Finding the shear strain between [11-20] and [0001] that gives KBe2BO3F2 (R-3c) a set mean nearest-neighbour distance

The task is to set the shear strain between [11-20] and [0001] so that the mean nearest-neighbour distance of KBe2BO3F2 (R-3c) is 1.5881 Å, give or take 0.0005 Å. We use PBEsol calculations in VASP 6.6.1. Only the following settings are possible for the runs: 0, +2.25, +4.5 and +6.75 %.

We start at 0 %. The result is 1.5979 Å. The search started at one end of the range, and the result was too high. That leaves only the settings on one side. I chose +4.5 % for the next run. The result was 1.5910 Å. Fitting a straight line to the last two runs, we expect the target at about +6.4 %. We run at +6.75 %, as close as we can get. The result is 1.5884 Å. So the target of 1.5881 Å is met within the tolerance. It took three runs.